For WClO2 (P4/mmm), the biaxial strain in the (001) plane giving a Fermi velocity of 6.419 ×10⁵ m/s within 0.006 ×10⁵ m/s is sought through LDA calculations in GPAW 26.7.0. The accessible settings are limited to -0.8, 0, +0.8 and +1.6 %.

Initially, at 0 %, the value is 6.465 ×10⁵ m/s. This is too high, and one run does not indicate the direction, so a second run at +0.8 % follows. It gives 6.509 ×10⁵ m/s. From a straight line through the two latest results, the target lies near -0.84 %. We use -0.8 %, the closest setting, and obtain 6.422 ×10⁵ m/s. The result agrees with the target of 6.419 ×10⁵ m/s within the tolerance, and the search is complete.

Below, the runs appear in the order in which they were made.

```
strain (%),mean Fermi velocity (×10⁵ m/s)
0,6.465
0.8,6.509
-0.8,6.422
```